### Reaching a chosen band gap in ZnSiN2 (Pna2_1) by adjusting pressure

Our aim is to tune the pressure until the band gap of ZnSiN2 (Pna2_1) equals 4.851 eV within 0.040 eV, with every step computed using HSE06@PBE in GPAW. It should be kept in mind that the geometries come from a prior relaxation with r2SCAN. In answering it, we can draw only on calculations at 0, 5, 10, 15 and 20 GPa, the settings at which runs are possible.

A first calculation at 10 GPa returns 5.275 eV.

This is too high, and a single run does not tell us which way to move, so a second run is made at 0 GPa. It gives 4.873 eV. This meets the target of 4.851 eV within the tolerance, and so the search is finished.